Locating the share of Si replaced by Ge at which Si (diamond) reached the desired bulk modulus

The search concerned Si (diamond): at which share of Si replaced by Ge would its bulk modulus be 78.80 GPa, within 1.00 GPa? It was carried out with Tersoff in LAMMPS 22 Jul 2025. Calculations could be performed at 0, 25, 50, 87.5 and 100 %, and at these settings alone.

The first run, at 50 %, gave 86.29 GPa.
The value was too high. Since one run alone did not indicate the direction, a second one followed at 0 %, giving 97.78 GPa.
A linear estimate from the last two runs placed the target near 83 %. The run was made at the nearest available setting, 87.5 %, and gave 78.31 GPa.
This result met the target of 78.80 GPa within the tolerance, which ended the search after three runs.